For Sn2Bi2O7 (Fd-3m), the biaxial strain in the (001) plane is sought at which the volume per atom amounts to 14.0 Å³, with a tolerance of 0.1 Å³. Calculations with PET-OMat-S in UPET 0.3.1 serve to find it. The settings open to calculation are restricted to 0, +1.5, +3 and +4.5 %.

The starting point is +4.5 %, for which 14.8 Å³ is found. The value obtained so far is too high. Since stretching a crystal usually gives it more volume, the next run is made at +1.5 %, which gives 14.3 Å³.

A linear estimate from the last two runs places the target at about −0.3 %. The run is therefore made at 0 %, the nearest available setting, and yields 14.1 Å³. The tolerance is thereby met, and no further runs are needed.